Using PBEsol in VASP 6.6.1, we look for the biaxial strain in the (010) plane at which HfNiSiGe (Pmn2_1) reaches a density of 9.367 g/cm³, allowing 0.020 g/cm³ either way. Only a fixed set of settings is available for runs, namely -2.4, -1.2, 0, +1.2 and +2.4 %.

Our first run is at 0 %, with a result of 9.575 g/cm³. So far the result is too high. The physics helps here: stretching a crystal usually lowers its density. Following that, we go to +2.4 %, which gives 9.361 g/cm³. With that, the result is inside the tolerance and no further runs are needed.